At which pressure does the mean nearest-neighbour distance of InGaZnO4 (R3m) come to 1.9623 Å, within 0.0020 Å? This was determined from r2SCAN calculations in the unnamed plane-wave code. Within this study, runs can be made at 0, 2.5, 5 and 10 GPa and at no other setting.

The first run, at 0 GPa, gives 1.9811 Å. At this stage the result was too high. It is known that pressure usually brings the atoms closer together, so 2.5 GPa was chosen next, giving 1.9719 Å. At 5 GPa, the setting closest to the linear estimate of 5.1 GPa, the result is 1.9633 Å. Since this result is within the tolerance, no further runs were needed. In total, the search took three runs.